This section searches 12 crystals of the CsCl type for one whose maximum atomic spin moment is 1.618 μB, within 0.100 μB. Each candidate is calculated separately with LDA in FLEUR. The crystal structures were relaxed beforehand with PBEsol, a different method from the one used for these values.

Earlier calculations give the following values of density of states near the Fermi level for the candidates.

| candidate | DOS within 0.2 eV of the Fermi level (states/eV per atom) |
|---|---|
| MgMn | 0.88 |
| TiCo | 1.38 |
| MnCo | 1.06 |
| CoGe | 1.01 |
| CoAg | 1.13 |
| MnAu | 0.74 |
| FeNi | 1.64 |
| TmCd | 5.53 |
| FeRu | 1.30 |
| MnFe | 1.26 |
| VFe | 1.51 |
| RuRe | 1.86 |

Among crystals of the CsCl type, earlier calculations indicate that those with a higher density of states near the Fermi level generally have a smaller maximum atomic spin moment, and the selection was made on this basis.

The search begins with TmCd, which gives 1.233 μB. The result lies below the target, so RuRe, whose density of states near the Fermi level is lower at 1.86 states/eV per atom, is calculated next. It yields 0.000 μB. The calculation for RuRe moved the result away from the target, in contradiction to the rule of thumb. The density of states near the Fermi level alone does not decide the outcome, and further candidates are calculated. Since the result is too low, MnAu is chosen next for its lower density of states near the Fermi level of 0.74 states/eV per atom. Its calculated value is 3.733 μB. A linear estimate from the last two results places the target near a density of states near the Fermi level of 1.37 states/eV per atom. The closest remaining candidate is TiCo (1.38 states/eV per atom), which gives 0.000 μB. By a straight line through the last two points, the target corresponds to a density of states near the Fermi level of about 1.10 states/eV per atom. CoAg, with 1.13 states/eV per atom, is the closest of the remaining crystals and gives 1.570 μB. This crystal is therefore the one sought.